Target: a volume per atom of 14.49 Å³ (tolerance 0.02 Å³) for Ba2CaOsO6 (Fm-3m), to be reached by adjusting the biaxial strain in the (111) plane. Method PBEsol, code VASP 6.6.1. Runs are possible at -1, -0.5, 0, +0.5 and +1 % only.

At 0 %, the result is 14.41 Å³. Because stretching a crystal usually gives it more volume, a value that is too low calls for a move toward +1 %. That run gives 14.56 Å³.

A straight line through the last two runs reaches the target at about +0.53 %. The nearest available setting is +0.5 %, which gives 14.48 Å³. This is within the tolerance, and the search ends after three runs.

All runs described above are listed below in the order in which they were made.

```
strain (%),volume per atom (Å³)
0,14.41
1,14.56
0.5,14.48
```